Runs with LDA in CP2K are made on 15 cadmium-doped crystals, one candidate at a time, to find one with a maximum gap near the Fermi level of 1.67 eV to within 0.20 eV.

Earlier calculations give the following values of distance to the site's neighbours for the candidates.

| candidate | crystal structure | defect | mean distance to neighbours (Å) |
|---|---|---|---|
| ZnTe | P6_422 | Cd-doped, cell of 24 atoms | 2.79 |
| Mg2InCuS4 | I-42m | Cd-doped, cell of 32 atoms | 2.51 |
| AlSb | zinc blende | Cd-doped, cell of 54 atoms | 2.73 |
| MgZnO2 | Cm | Cd-doped, cell of 24 atoms | 2.16 |
| InAlSb2 | R3m | Cd-doped, −1% biaxial strain in the (0001) plane, cell of 28 atoms | 2.74 |
| HgCN2 | P2_1/c | Cd-doped, cell of 32 atoms | 2.22 |
| GaP | zinc blende | Cd-doped, cell of 32 atoms | 2.47 |
| BiIO | P4/nmm | Cd-doped, cell of 24 atoms | 2.34 |
| ZnCu2GeS4 | I-42m | Cd-doped, cell of 40 atoms | 2.49 |
| CaF2 | fluorite | Cd-doped, cell of 48 atoms | 2.32 |
| AlF3 | R-3c | Cd-doped, cell of 32 atoms | 2.09 |
| ZnIn2Se4 | I-4 | Cd-doped, cell of 35 atoms | 2.61 |
| GaIn2P3 | P3m1 | Cd-doped, cell of 24 atoms | 2.48 |
| AlAs | zinc blende | Cd-doped, cell of 32 atoms | 2.57 |
| GaS | P6_3/mmc | Cd-doped, −2.25% biaxial strain in the (0001) plane, cell of 32 atoms | 2.47 |

As a guide: in earlier results for cadmium-doped crystals, a larger distance to the site's neighbours usually came with a smaller maximum gap near the Fermi level.

A first run on Cd-doped GaS returns a maximum gap near the Fermi level of 1.24 eV. Too low. Moving to a smaller distance to the site's neighbours, we try Cd-doped BiIO (2.34 Å), which gives 1.65 eV. With 1.65 eV for Cd-doped BiIO, the target of 1.67 eV is met, and the search ends after two runs.